Using CP2K 2026.2 at the PBE+D3(BJ) level, we calculate the band gap of 12 crystals that contain zinc one at a time until a value of 2.2 eV, within 0.1 eV, is found. For each candidate, the formation energy is already available from earlier calculations and is reported below.

| candidate | formation energy (eV/atom) |
|---|---|
| ZnHgCl4 (P-4m2) | -0.964 |
| ZnPbTe2 (P-4m2) | -0.182 |
| Mg4ZnO5 (I4/m) | -2.462 |
| ZnHgTeS (P3m1) | -0.264 |
| LiZnAs (half-Heusler) | -0.516 |
| ZnHgSe2 (P3m1) | -0.383 |
| ZnSO4 (F-43m) | -1.218 |
| MgZn2CdTe4 (Cm) | -0.547 |
| K2Zn2O3 (P2_1/c) | -1.434 |
| Zn3CdTe2S2 (Cmm2) | -0.567 |
| ZnSnAs2 (P-4m2) | -0.122 |
| Zn3CdTe2Se2 (Cmm2) | -0.490 |

The choice of candidates is guided by the observation, from earlier results for crystals that contain zinc, that a higher formation energy tends to coincide with a smaller band gap. We begin with ZnSO4, for which the band gap is 4.0 eV. Since the result lies above the target, the next candidate should have a higher formation energy. The choice is ZnHgTeS (-0.264 eV/atom), giving 0.0 eV. A linear estimate from the last two results suggests that the target corresponds to a formation energy near -0.789 eV/atom. The nearest remaining candidate is ZnHgCl4, with -0.964 eV/atom, which yields 2.2 eV. Agreement with 2.2 eV is achieved within the tolerance, identifying this crystal as the one sought.